# Finding a target bulk modulus among crystals of space group I-4m2

This section records a search among 15 crystals of space group I-4m2 for one with a bulk modulus of 157.52 GPa, within 6.00 GPa. Each candidate was calculated in turn with MACE-MPA-0 in MACE. Values of the mean nearest-neighbour distance from earlier calculations are available for all candidates. They are listed here.

```
candidate  mean nearest-neighbour distance (Å)
AlGa2N3                                   1.93
SiGeO4                                    1.81
Ga3AsP2                                   2.41
CaLiNiP2                                  2.47
Cd3Se2S                                   2.64
CdHgTeSe                                  2.76
MgHg4S5                                   2.56
ErNiRuSi2                                 2.50
AlIn2As3                                  2.59
ZrNiRuSi2                                 2.45
Pd3Pt3Sb2                                 2.82
MnCdTeSe                                  2.67
Sr2CrMoO8                                 1.88
AlGa2Bi3                                  2.77
In3Sb2P                                   2.74
```

I relied on a trend seen in earlier results for crystals of space group I-4m2: where the mean nearest-neighbour distance is larger, the bulk modulus mostly falls.

1. My first calculation was for AlGa2Bi3. The result is 45.03 GPa.
2. The result lies below the target, so the next candidate was AlGa2N3, with a smaller mean nearest-neighbour distance of 1.93 Å. Its result is 161.03 GPa.

This crystal is the one I was looking for.